At which strain along [0001] under uniaxial stress does the volume per atom of HfTiCN (R3m) reach 11.131 Å³, within 0.010 Å³? Calculations with PBE in VASP are used to find out. Runs can be done only at 0, +1.2, +2.4 and +3.6 %, and at no other settings.

We start at 0 %, which gives 11.055 Å³. The current value is too low. It is known that stretching a crystal usually gives it more volume, so +2.4 % is the sensible next setting. It gives 11.211 Å³.

Drawing a straight line through the last two results puts the target near +1.2 %. We run the nearest available setting, +1.2 %, and get 11.132 Å³. That falls within tolerance, which finishes the search in three runs.